Goal: one of 13 crystals that contain oxygen with a band gap of 4.73 eV, within 0.10 eV. Candidates are calculated singly with PBE in VASP 6.6.1. For each candidate, the formation energy from earlier calculations is:

| candidate | structure | formation energy (eV/atom) |
|---|---|---|
| BaSc2SnO6 | R3 | -2.7873 |
| CsKNClO8 | I-4m2 | -0.4119 |
| YBi2IO4 | P4/mmm | -1.9655 |
| Co2PdPtO4 | P2/m | -0.8612 |
| BaNaCuO2 | C2/c | -1.5346 |
| ZrGeO4 | Pmn2_1 | -2.4536 |
| Li2ZnO2 | P2_1/c | -1.6291 |
| BaZr2SnO6 | Amm2 | -2.8667 |
| TaAlO4 | P2/c | -2.9254 |
| Zn2SnO3 | P6_3mc | -1.2191 |
| Li2TaOF5 | P3_1 | -3.0727 |
| GaInO3 | Pnma | -1.6385 |
| Mg2Zn3O5 | I-4m2 | -1.9195 |

Earlier results for crystals that contain oxygen show that those with a higher formation energy mostly have a smaller value of band gap. I use this to choose the next candidate.

1. For TaAlO4, the first candidate, the band gap comes out as 3.61 eV.
2. Below the target. A crystal with a lower formation energy comes next, Li2TaOF5 with -3.0727 eV/atom, giving 4.69 eV.

The result lies within the tolerance, so this crystal is the one sought.